At which strain along [11-20] under uniaxial stress does the density of Co4Si3Ge (R3) reach 7.45 g/cm³, within 0.01 g/cm³? Calculations with r2SCAN in VASP 6.6.1 answer this. We can compute results at -1, 0, +1 and +2 %, and at no other setting.

The search begins at 0 %, with a result of 7.49 g/cm³. The current result is too high. Because stretching a crystal usually lowers its density, the search turned to +2 %, which gave 7.42 g/cm³. A straight line through the last two runs reaches the target at about +1.1 %. The nearest available setting is +1 %. It gives 7.45 g/cm³. The value falls within the tolerance. The search took three runs in all.